This search looks among 10 crystals of space group Pm that contain platinum for a maximum atomic spin moment of 2.5 μB within 0.1 μB. Each candidate is calculated in turn with PBEsol in GPAW 26.7.0. Earlier calculations already provide density of states near the Fermi level for all candidates, summarised in this table.

```
candidate,DOS within 0.2 eV of the Fermi level (states/eV per atom)
Al2Ni2Cu3Pt3,0.75
Fe2CoPtB4,0.52
VNi2PtSi4,0.55
Fe3Pt5,0.90
Fe2CuPtB4,0.47
CoNiPdPt,1.24
MnAl5Co2NiPt,0.50
Co2Pd3Pt2Si,0.94
Fe3NiCuPt,0.88
CoPd3Pt2Si3,0.52
```

Earlier results for crystals of space group Pm that contain platinum show that those with a higher density of states near the Fermi level mostly have a larger maximum atomic spin moment. This guides the choice among the candidates.

The first candidate is Fe3Pt5, with a maximum atomic spin moment of 2.9 μB. Since the result is too high, Al2Ni2Cu3Pt3 is chosen next for its lower density of states near the Fermi level of 0.75 states/eV per atom, and it gives 0.4 μB. From the last two results, a straight line points to a density of states near the Fermi level of about 0.88 states/eV per atom. Closest to that is Fe3NiCuPt, with 0.88 states/eV per atom, which gives 2.6 μB. Here the result is within the tolerance around the target 2.5 μB, so this is the crystal sought.